### Which pressure gives Ni8SiGe3 (P-6m2) the right mean nearest-neighbour distance

The question here is at which pressure the mean nearest-neighbour distance of Ni8SiGe3 (P-6m2) reaches 2.348 Å, within 0.003 Å. We'll answer it with PET-OMat-S calculations in UPET 0.3.1. Keep in mind that the choices are 0, 4, 8 and 12 GPa. We can't do a run at any other setting.

Our first run is at 0 GPa, and it comes out at 2.371 Å. The value so far is too high, and we know that pressure usually brings the atoms closer together. That points us to 8 GPa, which gives 2.340 Å.

Somewhere between 0 GPa and 8 GPa is where we want to be. At 4 GPa, which lies in that range, we get 2.354 Å. We end up between 4 GPa and 8 GPa, two adjacent settings whose results straddle 2.348 Å. Neither is close enough. If we pick the nearer, that's 4 GPa at 2.354 Å, and a straight line between the two results crosses the target at around 5.7 GPa.